The task: find the pressure at which AlInFe2Cu2 (P-6m2) has a lattice parameter c of 5.147 Å, give or take 0.007 Å. Calculations with PBE, run in VASP, will answer it. You cannot pick any value you like here. Runs are possible at 0, 2.5, 5 and 10 GPa, and at no other settings.

The first calculation, at 0 GPa, gives 5.293 Å. So far the value is too high. Since pressure usually shortens the lattice parameters, the next setting should lie on the side this points to, so we try 2.5 GPa. It gives 5.250 Å.

A straight line through the last two runs reaches the target at about 8.5 GPa. The nearest available setting is 10 GPa, which gives 5.147 Å. This result is close enough to the target of 5.147 Å, and the search stops here after three runs.